Which biaxial strain in the (001) plane yields the wanted in-plane stress in ZrCu (Cm)

At what biaxial strain in the (001) plane does the in-plane stress of ZrCu (Cm) reach −1.528 GPa, within 0.200 GPa? Calculations with r2SCAN in VASP answer this. Runs are possible only at -1, -0.5, +0.5 and +1 %.

The first setting tried is +1 %. It yields 1.503 GPa. Current value: too high. Because more stretching needs more tensile stress, we move to −0.5 %. Result: −0.771 GPa. Assuming a straight line through the last two runs, the target falls at about −1.00 %. The nearest setting, −1 %, gives −1.622 GPa. That is within the tolerance, so no further run is needed. Total: three runs.